Target: a density of 8.34 g/cm³ for Zr2HfTiN4 (Imm2), to within 0.02 g/cm³, by varying the biaxial strain in the (001) plane. Calculations were done with PET-MAD-S 1.6 in UPET. Only -0.75, 0, +0.75 and +1.5 % can be used as settings for the runs.

At 0 % the result is 8.54 g/cm³.

So far the result is too high, and stretching a crystal usually lowers its density. That points to +1.5 %, which gives 8.34 g/cm³.

Close enough to 8.34 g/cm³, so the search is complete.